Problem: which of the 10 crystals of space group P-4m2 has a band gap of 2.2 eV, to within 0.1 eV? The band gap is calculated with PBE in Elk, one candidate at a time. All structures were first relaxed using PBEsol.

Each candidate's mean atomic mass is already available and is listed here.

```
candidate,mean atomic mass (u)
In4Sb3P,107
Al2SbP,52
GePb2C,125
Al3InSb2As2,74
HfNbO4,56
ScGaN2,36
ScAlN2,25
ScInN2,47
Al2AsP,40
Mg4Te3Se,70
```

We are guided by earlier results for crystals of space group P-4m2: where the mean atomic mass is higher, the band gap is mostly smaller. Candidate 1 is Al3InSb2As2, with a band gap of 0.9 eV. Since the value falls short of the target, we choose a lower mean atomic mass: ScGaN2 (36 u), which gives 2.0 eV. Linearly, the target corresponds to a mean atomic mass of about 29 u. Among the remaining crystals, ScAlN2, with 25 u, is nearest. It gives 2.2 eV. The result agrees with the target of 2.2 eV within the tolerance, so this is the crystal sought.